Task: tune the biaxial strain in the (100) plane until Sr2ZrNbO6 (I4/m) has an in-plane stress of -6.254 GPa, within 0.800 GPa. All runs are PBE in VASP. The available settings are limited to -2.4, -1.2, +1.2 and +2.4 %, and the answer must be sought among these.

Starting point +1.2 %, result 3.390 GPa. The value so far is too high. Since more stretching needs more tensile stress, the next run uses -2.4 %, which gives -7.878 GPa. -2.4 % and +1.2 % enclose the target. Trying -1.2 %, which sits between them, gives -3.740 GPa. The target of -6.254 GPa falls between the results for -2.4 % and -1.2 %, two neighbouring settings, but neither is within the tolerance. The closest is -2.4 %, at -7.878 GPa. A straight line between the two results reaches -6.254 GPa at about -1.9 %.

To keep track, the runs just described are listed here in the order they were made.

| strain (%) | in-plane stress (GPa) |
|---|---|
| 1.2 | 3.390 |
| -2.4 | -7.878 |
| -1.2 | -3.740 |